Calculations with LDA in GPAW are run on one candidate at a time to find which of 10 crystals that contain magnesium has a band gap of 1.94 eV, within 0.10 eV. The crystal structures had been relaxed beforehand with HSE06. The mean atomic mass of each candidate is already known and is listed below.

```
candidate	structure	mean atomic mass (u)
MgSnBiP	I2_12_12_1	95.74
BaMgF4	Cmc2_1	39.60
MgInAgSe3	Cm	80.65
MgCd5S6	Cm	64.89
Ca3Mg5C16	Fmmm	18.08
MgGa2SiAs4	I-4	61.44
MgVO3	Cmcm	24.65
MgC2	P4_2/mnm	16.11
MgTe	P4_2/mnm	75.95
MgS	zinc blende	28.18
```

Among crystals that contain magnesium, a higher mean atomic mass has mostly gone with a smaller band gap in earlier results. The choice follows this.

1. The search starts with MgVO3, which gives 0.52 eV.
2. That is too low. The next candidate has a lower mean atomic mass: MgC2 (16.11 u), which gives 2.45 eV.
3. Drawing a straight line through the last two points gives a mean atomic mass of roughly 18.37 u. Nearest among the rest is Ca3Mg5C16 (18.08 u), yielding 1.79 eV.

Search closed without a match. On the results so far and the rule guiding the search, the wanted crystal should have a mean atomic mass between 16.11 u and 18.08 u, but none of the untried candidates falls within that range. The nearest result was that of Ca3Mg5C16, at 1.79 eV.